For Ta5CN4 (R-3m), which pressure gives a density of 15.28 g/cm³? A result within 0.01 g/cm³ counts. We find out with PBEsol in VASP 6.6.1. Only a fixed set of settings can be run: 0, 1.5, 3 and 4.5 GPa.

We start at 0 GPa. The result is 15.21 g/cm³. The last value was too low. Since pressure raises the density, the right move is toward 3 GPa. The result there is 15.34 g/cm³. A straight line through the last two points meets the target at roughly 1.6 GPa. So we try 1.5 GPa next. The result is 15.28 g/cm³. The search ends here, after three runs, since this result meets the target within the tolerance.